Setting the mean nearest-neighbour distance of ZnTe (zinc blende) by strain along [110] under uniaxial stress

At which strain along [110] under uniaxial stress does the mean nearest-neighbour distance of ZnTe (zinc blende) reach 2.659 Å, within 0.001 Å? MACE-MPA-0 calculations in MACE are used to find out. Runs are available only at -4.5, -3, -1.5 and 0 %.

We begin at 0 % and obtain 2.687 Å.
Because stretching a crystal usually moves its atoms apart, a value that is too high calls for a move toward -3 %. That run gives 2.667 Å.
A linear estimate from the last two runs puts the target near -4.2 %. The closest setting available is -4.5 %, and it yields 2.659 Å.
The result matches the target of 2.659 Å within the tolerance, so the search stops after three runs.